The question was at which strain along [11-20] under uniaxial stress the density of WMoS4 (P-6m2) would reach 6.18 g/cm³, within 0.01 g/cm³, and we answered it with optB88-vdW calculations in SIESTA 5.4.2. Only the settings -2, -1, 0, +1 and +2 % are admissible for the calculations.

The first run, at 0 %, gave 6.14 g/cm³. Since stretching a crystal usually lowers its density, and our value was too low, we went to -2 % next. It came out at 6.21 g/cm³. The linear estimate from the last two runs put the target at about -1.1 %, so we went to -1 %, the nearest available setting. That gave 6.18 g/cm³. This result was close enough to the target of 6.18 g/cm³, and the search ended after three runs.